# A wanted density for GaP (zinc blende): finding the right share of P replaced by Sb

A value of the share of P replaced by Sb is looked for at which the density of GaP (zinc blende) lies within 0.07 g/cm³ of 4.59 g/cm³. The calculations are done in UPET with PET-MAD-S 1.6. For this question, the settings at which runs can be carried out are 0, 25, 50, 75 and 100 %, and no others.

To begin with, a calculation is made at 100 %. It gives 5.50 g/cm³. The first run was made at an end of the range, and the value obtained was too high. Only the settings on one side therefore remain, so 75 % is tried next. It gives 5.28 g/cm³.

The value has moved towards the target, but not far enough. So the setting is moved further in the same direction, to 50 %, where 4.99 g/cm³ is obtained. A straight line through the last two runs reaches the target at about 16 %. The nearest setting available is 25 %, where 4.61 g/cm³ is obtained. This is within the tolerance, so the search is complete.